## Selecting among crystals of space group P-4m2 by mean nearest-neighbour distance

This search covered 12 crystals of space group P-4m2 and sought a mean nearest-neighbour distance of 2.03 Å, within 0.04 Å. Each candidate was calculated individually with PET-OMat-S using UPET 0.3.1. The table below gives the known mean atomic mass of each candidate.

```
candidate	mean atomic mass (u)
Sc2Au2GeSn	112.53
Si11Sn	35.64
Zr2SiGeS2	57.88
Sc2Co3Ru3C2	59.39
Pb2TeS	143.51
LiNd2AgSb4	111.29
Li2HfCoP2	52.21
Zn3HgSe4	89.08
Ti3V3Tl2C2	72.92
ZrVO4	34.36
ZnCdO2	52.45
LuNbO4	55.31
```

The selection relied on a trend observed earlier for crystals of space group P-4m2: where the mean atomic mass was higher, the mean nearest-neighbour distance was mostly larger as well.

The first candidate was Zn3HgSe4, with a calculated mean nearest-neighbour distance of 2.52 Å. To lower the result, we selected Si11Sn, whose mean atomic mass of 35.64 u was lower, and obtained 2.39 Å. As the result was too high, ZrVO4 followed, with a lower mean atomic mass of 34.36 u. It gave 2.01 Å. This crystal was accordingly the one sought, and no further candidates were examined after three runs.